The pressure is sought at which Ni2SnBi (P-6m2) has a mean nearest-neighbour distance of 2.61 Å within 0.01 Å. Each run is a SevenNet-l3i5 calculation in SevenNet 0.13.0. The choice of setting is restricted to 0, 4, 8 and 16 GPa.

First run: 8 GPa, with 2.55 Å.
The value so far is too low. Since pressure usually brings the atoms closer together, the next setting is 4 GPa, which gives 2.58 Å.
The last two runs, joined by a straight line, reach the target at about 0.0 GPa. The run at 0 GPa, the nearest setting, yields 2.61 Å.
The target of 2.61 Å is met at 0 GPa with 2.61 Å, after three runs.